Screening crystals that contain oxygen by volume per atom

The aim is to find, among 10 crystals that contain oxygen, one with a volume per atom of 11.003 Å³, within 0.100 Å³. Candidates are calculated one by one with LDA in VASP 6.6.1. Known mean atomic mass of the candidates:

```
candidate           mean atomic mass (u)
BaTiV2O8 (I-4m2)                    34.6
ScTaPb2O6 (P4/mmm)                  73.6
NaInW2O8 (P2)                       52.8
KCaHfNbO6 (F-43m)                   44.7
ZrTi2O (Cmmm)                       50.7
BiO2 (P4_2/mnm)                     80.3
Sr3ZrHfTiO9 (Amm2)                  48.3
PbO (rock salt)                    111.6
SrSnO3 (I4/mcm)                     50.9
MgTi2O5 (Cmcm)                      25.0
```

Earlier results for crystals that contain oxygen show that those with a higher mean atomic mass mostly have a larger volume per atom. This guides the choice of candidate. Starting with NaInW2O8 gives 11.807 Å³. The last result is too high. A lower mean atomic mass points to KCaHfNbO6 (44.7 u), which gives 12.750 Å³. KCaHfNbO6 breaks the rule of thumb by moving away from the target. The mean atomic mass is not the only factor. The search continues from here. Since the value is too high, MgTi2O5 is tried next for its lower mean atomic mass of 25.0 u. It gives 11.010 Å³. This is the crystal that was looked for, so the search ends.